The question here is which biaxial strain in its plane gives Ga2In4Se5S (single layer) a band gap of 2.1 eV, to within 0.1 eV. Calculations with PBE+D3, run in GPAW, are used to answer it. The structures used here had been relaxed beforehand with a different method, PBEsol. Within this protocol, a run can be made at each of -1.5, -0.75, 0, +0.75 and +1.5 %, and at no setting outside this list.

We begin at 0 %, which yields 1.8 eV.
Since the result is too low and the direction of change is not yet known, a second setting, -1.5 %, is tested. It gives 2.1 eV.
The result lies close enough to the target of 2.1 eV, and the search stops after two runs.